Tuning the minimum direct gap of CsLuS2O8 (C2/m) through the biaxial strain in the (100) plane

Using PBE in Quantum ESPRESSO, we seek the biaxial strain in the (100) plane for which the minimum direct gap of CsLuS2O8 (C2/m) comes to 5.67 eV, allowing a tolerance of 0.01 eV. Because the runs could be performed only at 0, +0.5, +1 and +1.5 %, the search for the wanted value is restricted to these settings.

We begin at +1 %, which yields 5.61 eV. That value falls short of the target, but one run alone does not tell which way to move, so we add a run at 0 %, which gives 5.67 eV. This lies within the tolerance, so the search ends here.